The strain normal to the plane of Mg3CdO4 (Pm-3m) is to be brought to 0.894 %, within 0.200 %, by adjusting the biaxial strain in the (001) plane. All runs use PBEsol in VASP 6.6.1. The admissible settings are limited to -2, -1, +1 and +2 %.

At +2 %, the initial calculation yields −1.496 %. At this stage the result is too low. It is known that a crystal that is stretched in a plane usually gets thinner across it. The search therefore moves to −1 %, where the value is 0.814 %. With this result inside the tolerance, the search stops.